Problem: at which strain along [110] under uniaxial stress does the band gap of Ta2Cd2O7 (Fd-3m) reach 1.887 eV, within 0.006 eV? We answer this with calculations using PBEsol in VASP 6.6.1. Only the settings 0, +1, +2 and +3 % are available for the calculations.

We begin at 0 %. The result is 2.000 eV.

The first setting lies at the end of the range. Its value is too high. So the search continues on the one side that is left, with +1 %. This gives 1.969 eV.

The linear estimate is +3.6 %. Of the available settings, +3 % is nearest. It yields 1.888 eV.

This is within the tolerance. The search ends here.